We want the pressure at which PdTe2 (CdI2 type) has a lattice parameter c of 4.977 Å, within 0.010 Å. To find it, runs are made with r2SCAN in GPAW 26.7.0. Only the settings 0, 2, 4, 6 and 8 GPa are available for calculation.

We begin at 0 GPa, which gives 5.224 Å. As things stand the result is too high. We know that pressure usually shortens the lattice parameters, and this points towards 2 GPa. That setting gives 5.113 Å. A straight line through the last two runs reaches the target at about 4.5 GPa. The nearest available setting is 4 GPa, which gives 5.030 Å. The last two points, joined by a straight line, reach the target at about 5.3 GPa. The closest available setting, 6 GPa, gives 4.970 Å. That is close enough to the target to count, and the search ends here.